**Finding the share of Sn replaced by Zr at which SnO2 (C2/m) reaches a target lattice parameter c**

Calculations with rigid-ion Morse in LAMMPS are used to find the share of Sn replaced by Zr at which the lattice parameter c of SnO2 (C2/m) equals 6.956 Å to within 0.005 Å. Within this work, runs are possible at 0, 25, 50, 75 and 100 % and at no other settings.

A first run is made at 50 % and gives 6.944 Å.

One run does not reveal in which direction a higher value lies, so a second run is made at 25 %. The result is 6.907 Å.

The last step went the wrong way, so the next run is at 75 %, on the other side. It gives 6.957 Å.

Since this result is close enough to the target of 6.956 Å, the search ends.